Calculations with RPBE in SIESTA 5.4.2 were used to establish the biaxial strain in the (001) plane at which Al10Co2Cu2Ir (P4mm) attained a density of 4.76 g/cm³, with a tolerance of 0.01 g/cm³. The grid of settings comprised 0, +1, +2 and +3 % only.

A first calculation was made at +2 % and gave 4.63 g/cm³. Because stretching a crystal usually lowers its density, and the result up to that point was too low, +1 % was chosen next. It gave 4.69 g/cm³. According to a linear estimate based on the last two runs, the target lay at about −0.2 %. The next run was therefore made at 0 %, giving 4.76 g/cm³. The run at 0 % gave 4.76 g/cm³, which met the target of 4.76 g/cm³.

In the order of execution, the runs described in this section were as follows.

```
strain (%)  density (g/cm³)
2                      4.63
1                      4.69
0                      4.76
```